**Screening films that contain silicon for a target ionisation energy**

Among 8 films that contain silicon, a crystal is sought whose ionisation energy lies within 0.1 eV of 8.4 eV. The ionisation energy is obtained candidate by candidate from PBEsol+D3 calculations in SIESTA 5.4.2. Prior to these calculations, the crystal structures had been relaxed with PBEsol. Earlier calculations provide the band gap for every candidate, as set out in the following table.

| candidate | crystal structure | film | band gap (eV) |
|---|---|---|---|
| SiO2(0001) | P3_221 | 10.9 Å | 3.8 |
| MgSiN2(100) | Pna2_1 | 13.2 Å | 2.3 |
| SiGeO4(001) | P2_1/c | 9.4 Å | 2.5 |
| SiC(110) | zinc blende | 7.7 Å, H-capped | 1.9 |
| Be3Si3SbP5(11-20) | – | 11 Å, Sb at the surface | 0.2 |
| Si2GeN4(010) | P2_1/m | 7.4 Å | 1.0 |
| Be3Si3AsP5(11-20) | – | 11 Å, As at the surface | 0.2 |
| Si3N4(0001) | P6_3/m | 7.3 Å | 1.8 |

Earlier results for films that contain silicon show that those with a larger band gap mostly have a higher ionisation energy, and this guides the choice of candidates.

The search started from Be3Si3AsP5(11-20), for which the calculated ionisation energy is 5.1 eV.

Since the value falls short of the target, the next candidate was chosen with a larger band gap. This is SiO2(0001), at 3.8 eV, and the result was 8.4 eV.

This identifies the crystal sought, and no further candidates need to be examined.